Calculations with PET-OMat-S, run in UPET 0.3.1, are used here to find the share of Co replaced by Ni that brings the Poisson's ratio of Ti2CoW (P4/mmm) to 0.3562 within 0.0001. Here the choice is restricted: a run can be set up at 0, 33.3, 66.7 and 100 %, but nowhere else.

To begin with, a calculation at 33.3 % yields 0.3511. Too low, then. To learn which way the value moves, a second calculation at 66.7 % follows, and it yields 0.3560.

The last step went the right way but not far enough, so the next run goes further, to 100 %. It gives 0.3563. That is within the tolerance, so the search ends after three runs.